The band gap of BaO2 (I4/mmm) as a function of thickness of a film with (001) faces

Our task is to find the thickness of a film with (001) faces that brings the band gap of BaO2 (I4/mmm) to 4.42 eV, within 0.02 eV. Each trial is a calculation with HSE06@PBE, run in GPAW. The crystal structures were relaxed beforehand with PBE, a different method from the one used for these values. Only a fixed set of settings can be run: 3.5, 6.9, 10.4 and 13.8 Å.

The first run, at 6.9 Å, gives 4.23 eV. That is too low. One run does not show which way to go, so a second run follows at 13.8 Å. It gives 4.07 eV. This moved the value away from the target, so we go the other way. At 3.5 Å the result is 4.42 eV. That value is near enough to the target, so we stop after three runs.